We want the biaxial strain in the (11-20) plane at which GaInO3 (R3c) has a density of 6.96 g/cm³, give or take 0.03 g/cm³. I used PET-MAD-S 1.6+D3(BJ) in UPET 0.3.1 to find it. At the moment the only settings I can compute are -3, -1.5, 0, +1.5 and +3 %.

At 0 %, the first result is 7.09 g/cm³.

The current value is too high. The relevant fact here is that stretching a crystal usually lowers its density. Following it, the next setting is +3 %. That run gives 6.84 g/cm³.

Drawing a straight line through the last two points puts the target near +1.6 %. The nearest setting I can use is +1.5 %. It gives 6.96 g/cm³.

At +1.5 % I get 6.96 g/cm³, which is within tolerance. That ends the search after three runs.